Films that contain silicon: which one has the wanted ionisation energy

The target is an ionisation energy of 8.38 eV, with a tolerance of 0.20 eV. There are 10 films that contain silicon to choose from. Each ionisation energy comes from an optB88-vdW calculation in SIESTA. Geometries were taken from a PBE relaxation done beforehand. Each candidate has a known band gap from previous calculations. The table shows these values.

| candidate | crystal structure | film | band gap (eV) |
|---|---|---|---|
| Si2CN4(100) | Aea2 | 8.3 Å | 3.571 |
| SiC(110) | zinc blende | 6.2 Å, H-capped | 2.641 |
| Si5Ge(11-20) | P3m1 | 7.8 Å, H-capped | 1.326 |
| SiGeO4(110) | C222_1 | 15.2 Å | 4.025 |
| MgSiN2(010) | Pna2_1 | 13.0 Å | 3.056 |
| SiGe5(010) | Imm2 | 12.1 Å, H-capped | 0.679 |
| SiO2(0001) | P3_121 | 12.9 Å | 3.729 |
| ZrSiC2(11-20) | P6_3mc | 6.6 Å | 0.704 |
| ZnSiN2(11-20) | R3m | 4.6 Å | 1.016 |
| TiPtSi(110) | half-Heusler | 10.4 Å | 0.161 |

Among films that contain silicon, a larger band gap usually goes with a higher ionisation energy. The search uses this to pick the next candidate.

For MgSiN2(010), the first candidate, the ionisation energy is 5.58 eV. The value is too low. The next crystal, SiGeO4(110), has a larger band gap of 4.025 eV. The result is 8.40 eV. This matches the target of 8.38 eV within the tolerance. The search ends with this crystal.